Finding the pressure at which ZrTi2MoN4 (R3m) reaches a target mean nearest-neighbour distance

The task is to find the pressure at which ZrTi2MoN4 (R3m) has a mean nearest-neighbour distance of 2.1566 Å, to within 0.0008 Å. Each run uses PBE in VASP 6.6.1. Runs can only be done at 0, 1.5, 3 and 4.5 GPa. Nothing in between is available.

Starting at 0 GPa, the calculation returns 2.1591 Å. The value so far is too high. Since pressure usually brings the atoms closer together, the next run moves to 3 GPa, which gives 2.1511 Å. Joining the last two results by a straight line gives about 0.9 GPa for the target. At 1.5 GPa, the nearest setting, the result is 2.1550 Å. Neither 0 GPa nor 1.5 GPa, adjacent among the available settings, gives a result within the tolerance, although their results enclose 2.1566 Å. The closer of the two is 1.5 GPa with 2.1550 Å. A linear estimate places the crossing at about 0.9 GPa.